Which biaxial strain in the (001) plane gives the wanted volume per atom for YNi2Si2 (I4/mmm)

For YNi2Si2 (I4/mmm), I need the biaxial strain in the (001) plane that brings the volume per atom to 15.59 Å³, within 0.02 Å³. The runs use MACE-MPA-0 in MACE 0.3.16. I have no settings other than 0, +0.75, +1.5 and +2.25 % to work with.

I start at 0 %. It gives 15.22 Å³. The value so far is too low. Since stretching a crystal usually gives it more volume, I moved to +0.75 %, which gave 15.34 Å³.

A linear estimate gives about +2.31 %. I take +2.25 %, the nearest setting, and get 15.60 Å³. That is within the tolerance, so I stop here.